The question is at what pressure the density of AlIn2N3 (P-3m1) equals 7.488 g/cm³, give or take 0.010 g/cm³. Each run is a MACE-MPA-0 calculation in MACE. The available settings are 0, 2, 4 and 8 GPa, and no others.

We start at 0 GPa and get 7.216 g/cm³.

The value so far is too low. Since pressure raises the density, the next setting to try is 2 GPa. It gives 7.288 g/cm³.

Drawing a straight line through the last two results gives roughly 7.6 GPa. The nearest setting we can use is 8 GPa, and it gives 7.486 g/cm³.

This meets the target, and we stop.